Finding the thickness of a film with (001) faces at which NiSb2 (Pnnm) reaches a target mean nearest-neighbour distance

Here the thickness of a film with (001) faces is varied until the mean nearest-neighbour distance of NiSb2 (Pnnm) comes to 2.472 Å, allowing 0.002 Å either way. Each run is a PBE calculation in VASP. Of all the settings one might want, only 5.8, 7.8, 9.7 and 11.7 Å can actually be computed.

At 7.8 Å the result is 2.485 Å. Too high so far. To see which way the value moves, a second run at 5.8 Å is needed, and it gives 2.473 Å. That counts as a match for the target, and the search is finished after two runs.